Task: find the biaxial strain in the (111) plane at which Cu2O (Pn-3m) has a mean nearest-neighbour distance of 1.8453 Å, give or take 0.0006 Å. Each run uses rigid-ion Morse in LAMMPS. Only a fixed set of settings is allowed: -1.2, 0, +1.2 and +2.4 %.

At 0 %, the starting point, the value is 1.8491 Å.

So far the value is too high. Since stretching a crystal usually moves its atoms apart, the search moves to -1.2 %. The result is 1.8454 Å.

That is close enough to 1.8453 Å. The search stops after two runs.